Finding the pressure that gives Al4Sb2AsP (Pm) the wanted volume per atom

I looked for the pressure that brings the volume per atom of Al4Sb2AsP (Pm) to 25.5 Å³, within 0.1 Å³, using PBE in VASP 6.6.1. Runs are limited to 0, 1.5, 3 and 4.5 GPa, and no other settings are available.

At 0 GPa, the first calculation comes out at 25.9 Å³. The value so far is too high. Since pressure lowers the volume per atom, the next setting to try is 1.5 GPa, which gave 25.3 Å³. So the search ends without a match. The results for 0 GPa and 1.5 GPa bracket 25.5 Å³, but both are outside the tolerance. The nearest is 1.5 GPa at 25.3 Å³, and a linear interpolation suggests the target would be reached at about 1.0 GPa.